### CdSe (wurtzite): setting the lattice parameter b by share of Cd replaced by Hg

Calculations with r2SCAN, run in the unnamed code, are used to find the share of Cd replaced by Hg at which CdSe (wurtzite) has a lattice parameter b of 7.5501 Å to within 0.0030 Å. Only the following settings can be calculated: 0, 25, 50, 75 and 100 %.

The first run, at 50 %, gives 7.5293 Å. This lies below the target, and one point gives no direction. A second run at 25 % returns 7.5239 Å.

Since the step went the wrong way, 75 % is tried next. It gives 7.5492 Å. That meets the target of 7.5501 Å within the tolerance, and the search stops after three runs.